### A search over the biaxial strain in its plane for a wanted band gap of BN (single layer)

We look for the biaxial strain in its plane that brings the band gap of BN (single layer) to 4.657 eV within 0.010 eV, calculating with PBEsol in VASP 6.6.1. Within this protocol, a run can be made at each of -0.75, 0, +0.75 and +1.5 %, and at no setting outside this list.

Starting at 0 %, the result is 4.632 eV.

Since the result is too low and the direction of change is not yet known, a second setting, -0.75 %, is tested. It gives 4.689 eV. Settings -0.75 % and 0 % are adjacent, and their results enclose the target of 4.657 eV. Both miss it by more than the tolerance. The best available choice is 0 %, which gives 4.632 eV. A straight line between the two points crosses the target near -0.33 %.